Question: which of 12 crystals of two elements has a minimum direct gap of 1.663 eV, within 0.200 eV? The minimum direct gap is calculated with TM in VASP, one candidate at a time. Before these calculations, all structures had been relaxed with r2SCAN+rVV10.

Known mean atomic mass for each candidate:

```
candidate         mean atomic mass (u)
WTe2 (R3m)                         146
GeS (Pnma)                          52
PbO (P4/nmm)                       112
WSe2 (R3m)                         114
PbS (rock salt)                    120
ZrS2 (P6_3mc)                       52
CO2 (Pa-3)                          15
PtS2 (P6_3mc)                       86
GeSe (Pnma)                         76
MoTe2 (P6_3/mmc)                   117
CO2 (rutile)                        15
WS2 (R3m)                           83
```

For crystals of two elements, earlier results indicate that the minimum direct gap is mostly smaller where the mean atomic mass is higher. The search uses this to decide which candidate to try. The search starts with PbO. The result is 2.299 eV. Above the target. A higher mean atomic mass is needed, so PbS comes next, with 120 u. Its result is 0.380 eV. The last two results, joined by a straight line, point to a mean atomic mass of about 115 u. WSe2, at 114 u, is the closest left. It gives 1.604 eV. This is the one that was looked for, with the target of 1.663 eV met.